The mean nearest-neighbour distance of Mg3Zn2O5 (R-3m) was to be brought to 2.1240 Å, within 0.0010 Å, by choice of the strain along [0001] under uniaxial stress. The runs used SevenNet-l3i5 in SevenNet 0.13.0. The set of settings was fixed in advance at -3, -1.5, 0, +1.5 and +3 %, so runs could be made at these values only.

The search began at 0 %, which gave 2.1331 Å.
The result up to this point was too high, and stretching a crystal usually moves its atoms apart. The search therefore went on with −1.5 %, which gave 2.1280 Å.
A straight line through the last two runs reached the target at about −2.7 %. The nearest setting available, −3 %, gave 2.1233 Å.
The value lay within the tolerance, which ended the search.